# Finding a crystal with a given minimum direct gap among crystals of space group P3m1

The question was which of 17 crystals of space group P3m1 reaches a minimum direct gap of 1.6 eV within 0.1 eV, and we answered it by calculating one candidate at a time with HSE06 in PySCF 2.15.1. Before the calculations, the structures were relaxed with a different method, r2SCAN. We already had the mean atomic mass of each candidate, listed here.

```
candidate	mean atomic mass (u)
Zn3HgTe4	113.39
Si5Ge	35.51
BaTiSe3	84.42
Cd2HgSe3	110.39
Cd4TeSe2S	95.91
BaTiS3	56.28
ZnHg2S3	93.79
Cd2TeSe	107.85
GaAlN2	31.18
BaTiO3	46.64
YGa2BN4	36.90
InAlSb2	96.33
ScGa2BN4	31.41
In3BN4	51.41
Cd2Hg2SeS3	100.14
LaScO3	46.37
Al2GaP3	36.10
```

Since crystals of space group P3m1 with a higher mean atomic mass have mostly shown a smaller minimum direct gap in earlier results, the candidates are chosen with this in mind.

The search began with Si5Ge, with a result of 2.1 eV. Since the result is too high, we chose LaScO3, whose mean atomic mass is higher at 46.37 u, and obtained 5.3 eV. Against the rule of thumb, LaScO3 took the value further from the target, which shows that the mean atomic mass alone does not decide the outcome. The search went on. Since the result is too high, we chose Zn3HgTe4, whose mean atomic mass is higher at 113.39 u, and obtained 1.1 eV. Joining the last two results by a straight line suggests a mean atomic mass of roughly 105.41 u. The closest remaining candidate is Cd2TeSe, at 107.85 u, which yields 0.7 eV. The outcome for Cd2TeSe runs against the rule of thumb, showing that the mean atomic mass does not account for everything. The search continued. Since the result is too low, we chose BaTiSe3, whose mean atomic mass is lower at 84.42 u, and obtained 1.3 eV. As this falls short of the target, we moved to BaTiS3, a crystal with a lower mean atomic mass (56.28 u), which gives 1.6 eV. This is within the tolerance, so the crystal sought has been found after six runs.